## Finding the crystal among crystals that contain indium with the wanted band gap

The aim here is to find, among 12 crystals that contain indium, one with a band gap of 0.6 eV to within 0.1 eV. Each candidate gets its own LDA calculation in SIESTA, one after the other. Before these calculations, we relaxed all structures with PBEsol.

For guidance we have the mean atomic mass of all candidates, as follows:

| candidate | mean atomic mass (u) |
|---|---|
| Ga2InP3 (P3m1) | 57.9 |
| Al3In2SbAs4 (R3m) | 73.2 |
| Al2GaInP4 (R3m) | 45.3 |
| GaIn3N4 (R-3m) | 58.8 |
| Al2InSbAs2 (Imm2) | 73.4 |
| TiIn3O6 (R3) | 48.8 |
| In4SbAs3 (P-43m) | 100.7 |
| ScIn6BN8 (P-42m) | 53.5 |
| Ba2YInSe5 (Cmc2_1) | 97.0 |
| Ga2In2Te3Se (Fmm2) | 103.9 |
| ScInC3N6 (R3c) | 25.4 |
| AlGaIn2O6 (P-6m2) | 42.2 |

For crystals that contain indium, past results suggest that a smaller band gap usually comes with a higher mean atomic mass. We pick candidates with that in mind. Starting with In4SbAs3, we get a band gap of 0.0 eV. That is too low, so we moved to a crystal with a lower mean atomic mass: Al2InSbAs2, at 73.4 u. It gives 0.6 eV. This is the one we were looking for, found after two runs.